**Finding the shear strain between [0001] and [1-100] that gives In5AsP4 (R3m) a chosen minimum direct gap**

I tried to determine the shear strain between [0001] and [1-100] at which In5AsP4 (R3m) reaches a minimum direct gap of 1.011 eV, allowing a deviation of 0.009 eV. All runs were done with HSE06 in VASP. The crystal structures used here had already been relaxed with r2SCAN. The settings available to me were 0, +2.25, +4.5 and +6.75 %, and no others.

My first run, at 0 %, gave 1.054 eV. I began with the extreme setting, but the value it gave was too high. All remaining settings lay on one side of it. With +2.25 % I obtained 1.034 eV. I drew a straight line through my last two results, which crosses the target near +4.8 %. The nearest setting available was +4.5 %, giving 0.989 eV. Neither +2.25 % nor +4.5 % gives a result within the tolerance of the target, although the target of 1.011 eV lies between their results and the two settings are neighbours. The best I could get was 0.989 eV with +4.5 %. A straight line between the two results reaches the target at roughly +3.4 %.